Adjusting pressure to reach a specified minimum direct gap in CaHfSO2 (P4/mmm)

Target: a minimum direct gap of 2.706 eV (tolerance 0.004 eV) for CaHfSO2 (P4/mmm), to be reached by adjusting the pressure. Method RPBE, code GPAW 26.7.0. Structure relaxation was done separately, with PBE, before these calculations. Only the settings 0, 3, 6 and 9 GPa are available for runs.

A first calculation at 0 GPa yields 2.733 eV.

The value from the first run, taken at a range limit, exceeds the target. The search continues on the one open side with 3 GPa, which gives 2.709 eV. This is within the tolerance, and the search ends after two runs.